# Finding a crystal with a set density of states near the Fermi level among films that contain vanadium

This brief looks among 10 films that contain vanadium for one with a density of states near the Fermi level of 0.622 states/eV per atom, with a tolerance of 0.050 states/eV per atom. Runs use PBE in the unnamed code, one candidate at a time. The table below lists the mean nearest-neighbour distance of every candidate, taken from earlier calculations.

| candidate | crystal structure | film | mean nearest-neighbour distance (Å) |
|---|---|---|---|
| Ta3V2N5(11-20) | – | 7 Å, V at the surface | 2.1028 |
| Zr3VRu3Si2(10-10) | P-62m | 5.7 Å | 2.5894 |
| VMoN2(10-10) | P6_3/mmc | 12.1 Å | 2.0663 |
| VNi3(100) | I4/mmm | 5.3 Å | 2.4403 |
| Ta5V2N7(11-20) | – | 10 Å, V at the surface | 2.1358 |
| VRuN(100) | I-4m2 | 10.1 Å | 2.0023 |
| VPt3(111) | Cu3Au type | 11.3 Å | 2.6724 |
| VNi4Mo(110) | C2/m | 4.9 Å | 2.4087 |
| VMnO4(100) | Pmn2_1 | 7.2 Å | 1.7670 |
| ScNb2VB4(010) | Amm2 | 5.0 Å | 2.0348 |

Within films that contain vanadium, earlier results link a larger mean nearest-neighbour distance to a higher density of states near the Fermi level in most cases. I let this steer the search. My first run is for VNi4Mo(110). The density of states near the Fermi level is 1.508 states/eV per atom. That is too high, so I turn to a crystal with a smaller mean nearest-neighbour distance: VMnO4(100), at 1.7670 Å. It gives 0.198 states/eV per atom. From a straight line through the two latest results, the target lies near a mean nearest-neighbour distance of 1.9747 Å. VRuN(100), with 2.0023 Å, is closest and gives 0.708 states/eV per atom. After three runs, I find no untried candidate with a mean nearest-neighbour distance between 1.7670 Å and 2.0023 Å, which is the range where the results so far and the search rule place the wanted crystal. The closest result was that of VRuN(100), at 0.708 states/eV per atom.